The question was at which share of S replaced by Se the ionisation energy of HfS2 (single layer) would reach 6.47 eV, within 0.02 eV, and we answered it with optB86b-vdW calculations in VASP 6.6.1. We did not relax the structures in these runs. That had been done beforehand with PBEsol. Only the settings 0, 16.7, 83.3 and 100 % are admissible for the calculations.

We started at 16.7 % and got 6.90 eV. The value so far was too high. One point could not tell us the direction, so a second run at 83.3 % was needed, and it gave 6.52 eV.

The direction was right, but we had not gone far enough. We continued to 100 %, which came out at 6.47 eV. That landed within the tolerance, which ended the search.